## Screening crystals of space group R3 by band gap

Among 11 crystals of space group R3, we look for one with a band gap of 2.64 eV, to within 0.10 eV. Each candidate is calculated in turn, with PBE in Quantum ESPRESSO. Before these calculations, the crystal structures were relaxed with a different method, LDA. The mean atomic mass is already known for every candidate, as listed below.

```
candidate  mean atomic mass (u)
Li2TaSbO6                 41.26
ScGaIn2O6                 44.03
Li7TaSe6                  50.24
YAl3O6                    26.58
ScAl2GaO6                 26.46
MgTiBi2O6                 58.61
Sc2AlGaO6                 28.26
Li7TaO6                   23.25
Li7TaS6                   30.13
Sc2AlBiO6                 42.19
AlGaIn2O6                 42.23
```

Earlier results give a guide for crystals of space group R3: when the mean atomic mass is higher, the band gap is mostly smaller.

First up is Li2TaSbO6, with a band gap of 3.36 eV.

Above the target, so we choose ScGaIn2O6, whose mean atomic mass of 44.03 u is higher, and obtain 2.68 eV.

So this is the crystal we wanted, and the search ends here.